At which pressure does the minimum direct gap of NaLiSn4Cl10 (I422) come to 3.55 eV, within 0.01 eV? Calculations with HSE06@PBE in GPAW 26.7.0 answer this. Before these calculations, a relaxation with r2SCAN fixed the crystal structures. Only the settings 0, 2, 4 and 6 GPa are available for this search.

At 2 GPa, the first calculation gives 3.61 eV. The value is too high, and a single run gives no direction, so the next run uses 4 GPa. It yields 3.55 eV. With this result inside the tolerance, the search concludes after two runs.